Calculations with HSE06 in VASP 6.6.1 were run one candidate at a time to find which of 14 crystals that contain tin gives an effective hole mass of 1.37 mₑ within 0.07 mₑ. Previously calculated minimum direct gaps of the candidates are listed below.

| candidate | structure | minimum direct gap (eV) |
|---|---|---|
| MgSnAsP | I2_12_12_1 | 1.71 |
| MgSnSbP | I2_12_12_1 | 1.08 |
| Si5SnN8 | Pm | 4.83 |
| ZnSnAsP | I2_12_12_1 | 1.18 |
| Ca2SnO4 | I4/mmm | 5.06 |
| SnO2 | Pa-3 | 2.76 |
| SnO2 | rutile | 2.94 |
| Ca2SiSnP4 | I-4 | 2.57 |
| CaSn2O5 | C2/c | 3.31 |
| Cu2HgSnSe4 | I-4 | 0.43 |
| SiGeSn2O8 | I-4m2 | 3.68 |
| CdAg2SnTe4 | I-42m | 0.61 |
| Zn4SiSn3P8 | C2 | 2.08 |
| CdCu2SnS4 | I-42m | 1.23 |

Earlier results for crystals that contain tin showed that those with a larger minimum direct gap mostly had a larger effective hole mass. This trend was used to choose the next candidate. The initial candidate, ZnSnAsP, yielded an effective hole mass of 0.15 mₑ. To bring the value up, a larger minimum direct gap was needed. CaSn2O5, at 3.31 eV, was calculated and returned 1.98 mₑ. By linear estimate, the target corresponded to a minimum direct gap of about 2.60 eV. Ca2SiSnP4 was the closest remaining match at 2.57 eV and gave 0.44 mₑ. A linear estimate from the last two results placed the target near a minimum direct gap of 3.02 eV. The closest remaining candidate, SnO2 (rutile) at 2.94 eV, returned 1.39 mₑ. This crystal satisfied the criterion, and the search was closed.